## Dependence of the minimum direct gap of WMo3Se8 (Pmm2) on biaxial strain in the (010) plane

Calculations with r2SCAN+rVV10 in VASP are used to find the biaxial strain in the (010) plane at which the minimum direct gap of WMo3Se8 (Pmm2) is 1.150 eV, within 0.009 eV. Prior to these calculations, all structures were relaxed with PBE+D3(BJ). Calculations can be carried out only at -1.5, -0.75, 0, +0.75 and +1.5 %.

The first run, at 0 %, gives 1.174 eV.

The first result lies above the target, but the direction in which to proceed cannot be inferred from one run. At −1.5 %, the value is 1.080 eV.

With the target between the values obtained at −1.5 % and 0 %, the next calculation is made at −0.75 %, yielding 1.129 eV.

Neither −0.75 % nor 0 % gives a result within the tolerance, although they are neighbouring settings and the target, 1.150 eV, lies between their results. The closest result is 1.129 eV, for −0.75 %. A linear estimate places the target at about −0.40 %.

All runs discussed in this section are summarised in the table below, in the order of execution.

```
strain (%)  minimum direct gap (eV)
0                             1.174
−1.5                          1.080
−0.75                         1.129
```